### Finding the share of Zn replaced by Hg that gives MgZnO2 (P-4m2) a chosen lattice parameter a

This section finds the share of Zn replaced by Hg at which MgZnO2 (P-4m2) has a lattice parameter a of 3.441 Å, within 0.008 Å. The runs use MACE-MPA-0 in MACE. Runs are available only at 0, 33.3, 66.7 and 100 %.

The search starts at 33.3 %. This gives 3.357 Å. This lies below the target. To find the direction, a second run is made at 0 %. The result is 3.288 Å.

By a linear estimate from the last two runs, the target lies at about 74 %. The next run is at 66.7 %, the closest setting. It gives 3.412 Å. The last step went the right way, but not far enough. The next run is at 100 %, further on. It gives 3.441 Å. That is within the tolerance, so no further run is needed.